Finding a crystal with a set formation energy among crystals that contain copper

Which of 13 crystals that contain copper had a formation energy of -0.48 eV/atom, within 0.05 eV/atom? We calculated one candidate after another with r2SCAN in VASP. From earlier calculations, the candidates had the following values of mean nearest-neighbour distance:

<table>
<tr><th>candidate</th><th>structure</th><th>mean nearest-neighbour distance (Å)</th></tr>
<tr><td>ZrCuAgHgS4</td><td>I-4</td><td>2.381</td></tr>
<tr><td>NiCu6</td><td>C2/m</td><td>2.499</td></tr>
<tr><td>MgCuO2</td><td>P-6m2</td><td>2.011</td></tr>
<tr><td>Al6CuRh</td><td>P-6m2</td><td>2.482</td></tr>
<tr><td>Ta3Cu2</td><td>P-3m1</td><td>2.599</td></tr>
<tr><td>ZnCuAgSnSe4</td><td>P1</td><td>2.471</td></tr>
<tr><td>NiCuPd2Sn4</td><td>C2/m</td><td>2.609</td></tr>
<tr><td>CoCu2GeTe4</td><td>I-42m</td><td>2.565</td></tr>
<tr><td>Mg2InCuSe4</td><td>P1</td><td>2.496</td></tr>
<tr><td>InCu3AgBi</td><td>P-6m2</td><td>2.611</td></tr>
<tr><td>Cu7Rh</td><td>P-6m2</td><td>2.362</td></tr>
<tr><td>NiCu2Ag3Sn2</td><td>R3m</td><td>2.655</td></tr>
<tr><td>Cu3Sn</td><td>Pmmn</td><td>2.612</td></tr>
</table>

The choice was guided by earlier results for crystals that contain copper: a larger mean nearest-neighbour distance mostly went with a higher formation energy.

The first candidate was Al6CuRh, with a formation energy of -0.31 eV/atom.

The value exceeded the target, so we moved to a smaller mean nearest-neighbour distance and took ZnCuAgSnSe4 (2.471 Å), which gave -0.45 eV/atom.

That matched the target of -0.48 eV/atom, so the search stopped after two runs.